At which strain along [0001] under uniaxial stress does the density of SrSnO3 (R-3) reach 5.873 g/cm³, to within 0.005 g/cm³? Calculations with PBEsol in Quantum ESPRESSO answer this. Calculations are limited to -3, -2, -1 and 0 %.

The first run, at 0 %, gives 5.771 g/cm³.

The value so far is too low. Since stretching a crystal usually lowers its density, the next setting is −2 %, on the side this points to. It gives 5.837 g/cm³.

A straight line through the last two runs reaches the target at about −3.1 %. The nearest available setting, −3 %, gives 5.876 g/cm³.

This is close enough, and the search ends.